At what pressure does the density of V2RuMo (Heusler) come to 9.04 g/cm³, within 0.01 g/cm³? I answered this with r2SCAN calculations in VASP. Because the available runs cover just 0, 1.5, 3, 4.5 and 6 GPa, the question can only be answered to the resolution of these settings.

The first run, at 0 GPa, gives 8.98 g/cm³. It is known that pressure raises the density. As the result up to this point was too low, this pointed towards 3 GPa, which gave 9.09 g/cm³. A linear estimate from the last two runs puts the target at roughly 1.6 GPa, so the next run was at 1.5 GPa, the closest setting available. It gives 9.04 g/cm³. This lies close enough to the target of 9.04 g/cm³, and the search was therefore stopped after three runs.